# KLaSn2O6 (P4/mmm): solving for the pressure at a wanted lattice parameter c

Question: at what pressure does the lattice parameter c of KLaSn2O6 (P4/mmm) reach 8.1173 Å, within 0.0070 Å? I answered this with MACE-MPA-0 calculations in MACE 0.3.16. Only 0, 2.5, 5, 7.5 and 10 GPa can be run, and nothing in between.

At 2.5 GPa the result is 8.2178 Å. The last value is too high, and pressure usually shortens the lattice parameters. The next setting is therefore 5 GPa, with a result of 8.1817 Å. Fitting a line through the last two results puts the target near 9.5 GPa. I ran the nearest setting, 10 GPa: 8.1178 Å. That is within the tolerance of the target, so the search stops here after three runs.